Among 11 crystals that contain tellurium, find one with a density of 4.74 g/cm³ to within 0.10 g/cm³. Each candidate needs its own PBE calculation in the unnamed plane-wave code.

The table below gives the known mean atomic mass of each candidate.

```
candidate                  mean atomic mass (u)
CdTe (CsCl type)                          120.0
MgCd3Te4 (I-42m)                          109.0
EuTe2 (I4/mcm)                            135.7
FePTe3 (cubic perovskite)                  93.9
TeS2 (R3m)                                 63.9
InTe2 (I4/mmm)                            123.3
AsTe2 (CdI2 type)                         110.0
RbGa3Te2 (P6/mmm)                          91.6
ZnCd2Te3 (P4/mmm)                         112.2
Cd3Te2 (P-3m1)                            118.5
Be7Te (P-62m)                              23.8
```

Among crystals that contain tellurium, a higher mean atomic mass mostly goes with a higher density. We use this to choose the next candidate.

1. Start with Cd3Te2. The calculated density is 5.97 g/cm³.
2. A lower mean atomic mass should bring the value down. So we try RbGa3Te2, at 91.6 u. The result is 4.85 g/cm³.
3. The result is above the target. We move to TeS2, with a lower mean atomic mass of 63.9 u. Its result is 3.87 g/cm³.

After three runs, the search stops without finding the crystal. The results and the guiding rule point to a mean atomic mass between 63.9 u and 91.6 u. No candidate left untried lies in that interval. The nearest was RbGa3Te2, with 4.85 g/cm³.